Finding a chosen minimum direct gap among crystals that contain selenium

Which of 14 crystals that contain selenium has a minimum direct gap of 1.887 eV, within 0.100 eV? The minimum direct gap is calculated for one candidate at a time. The calculations use mBJ in VASP 6.6.1. A separate method was used for the structures. They were relaxed with PBEsol first. For each candidate, the mean atomic mass is known in advance. It is shown below.

| candidate | structure | mean atomic mass (u) |
|---|---|---|
| Zn2CdTeSe2 | P3m1 | 88.12 |
| Pb4Te3Se | Pm-3m | 161.32 |
| CaSe | rock salt | 59.52 |
| MgBeSe2 | P3m1 | 47.81 |
| Sn4Se3S5 | Cm | 72.67 |
| CsSeCN | Pnma | 59.47 |
| Na2ZnSe2 | Ibam | 53.86 |
| Rb2PtSe2 | Immm | 104.79 |
| Zn6Cd2TeSeS6 | Pm | 63.50 |
| Cd6Te5Se | P3m1 | 115.95 |
| LiGaSe2 | I-42d | 58.65 |
| MgZn3Se2S2 | Cm | 55.31 |
| GePbSeS | R3m | 97.72 |
| Pb5Te2Se2S | Imm2 | 148.12 |

Among crystals that contain selenium, a higher mean atomic mass mostly goes with a smaller minimum direct gap. Earlier results show this. We use it to pick the next candidate. Start with GePbSeS. The calculation gives 0.537 eV. The result is below the target. A crystal with a lower mean atomic mass is needed. Zn6Cd2TeSeS6 has a mean atomic mass of 63.50 u, and it gives 1.948 eV. This is the crystal we were looking for.